Calculations with PBE+D3(BJ) in VASP are used to find the biaxial strain in the (0001) plane at which the band gap of AlGaIn2O6 (R3) equals 2.147 eV to within 0.020 eV. Within this work, runs are possible at -4.5, -3, -1.5 and 0 % and at no other settings.

The first run, at 0 %, gives 1.984 eV.
Because the opening run already used the outermost setting and came out too low, the search could move in one direction only. The next run used -3 %, with the result 2.247 eV.
Linear estimation from the last two runs gives about -1.9 %. Of the available settings, -1.5 % lies nearest, and it yields 2.148 eV.
With this value inside the tolerance, the search is complete after three runs.